This search runs through 10 crystals that contain nickel to find a Grüneisen parameter of 2.11, allowing 0.03. Calculations with PBEsol in VASP are done for one crystal at a time.

Earlier calculations give the formation energy for every candidate. The values are as follows.

| candidate | structure | formation energy (eV/atom) |
|---|---|---|
| NiMo3 | Cu3Au type | 0.0980 |
| MgInNi2 | Heusler | -0.2145 |
| MgNiAs | half-Heusler | -0.4319 |
| AlNi | Pmmn | -0.6164 |
| Ni3S2 | R32 | -0.4698 |
| BeNi | CsCl type | -0.4918 |
| NiS | NiAs type | -0.3851 |
| Ti2NiPtGe2 | P-4m2 | -0.8005 |
| NiRu | P4/mmm | 0.1641 |
| NiCu | R-3m | 0.0079 |

Earlier results for crystals that contain nickel show that those with a higher formation energy mostly have a larger Grüneisen parameter. This guides the choice.

1. For the first candidate, NiRu, the calculated Grüneisen parameter is 2.21.
2. This is too high, so a crystal with a lower formation energy is next: NiCu, with 0.0079 eV/atom. It gives 1.92.
3. The last two results, taken on a straight line, point to a formation energy near 0.1102 eV/atom. The next candidate is therefore NiMo3, at 0.0980 eV/atom, which gives 2.09.

NiMo3 meets the target with 2.09.